A search among crystals of space group I-4m2 for a prescribed minimum optical phonon frequency

We search 12 crystals of space group I-4m2 for one with a minimum optical phonon frequency of 69.0 cm⁻¹ within 2.0 cm⁻¹, calculating minimum optical phonon frequency with PBEsol+D3 in SIESTA for one candidate at a time.

Previously calculated mean nearest-neighbour distances for all candidates are as follows.

```
candidate   mean nearest-neighbour distance (Å)
Cd2HgTe2Se                                2.724
Ga3As2P                                   2.412
Ga3As2N                                   2.248
Cd5TeSe2S2                                2.569
Mg3Te2S                                   2.618
Cd2PbS3                                   2.557
Ga3SbAs2                                  2.502
Al2GaAs3                                  2.457
RbMg2AsSe                                 2.674
GaIn2As3                                  2.558
Zn3Te2S                                   2.465
Mg2HgTe2Se                                2.690
```

Candidates are ordered using a trend found earlier for crystals of space group I-4m2, in which a larger mean nearest-neighbour distance mostly goes with a lower minimum optical phonon frequency.

The first candidate, Ga3SbAs2, gives a minimum optical phonon frequency of 55.4 cm⁻¹. The last value lies below the target. Moving to a smaller mean nearest-neighbour distance, Ga3As2P (2.412 Å) is calculated, and 69.6 cm⁻¹ is obtained. With this result, the crystal matching the target of 69.0 cm⁻¹ is found.